The aim is to find the pressure at which ScB2 (P6/mmm) has a basal-plane Drude plasma energy of 5.749 eV to within 0.005 eV, using r2SCAN in the unnamed code. Calculations can only be run at the following settings: 0, 1.5, 3 and 6 GPa.

We started at 0 GPa, which gives 5.711 eV. Starting from an extreme setting gave a value below the target. That leaves only the settings on one side, and 1.5 GPa comes next, at 5.738 eV. That step went the right way but not far enough, so we moved on to 3 GPa, which gives 5.765 eV. The target of 5.749 eV is bracketed by 1.5 GPa and 3 GPa, which sit next to each other among the settings. Neither result is within the tolerance. 1.5 GPa is the nearer, at 5.738 eV, and a straight line between the two reaches the target at about 2.1 GPa.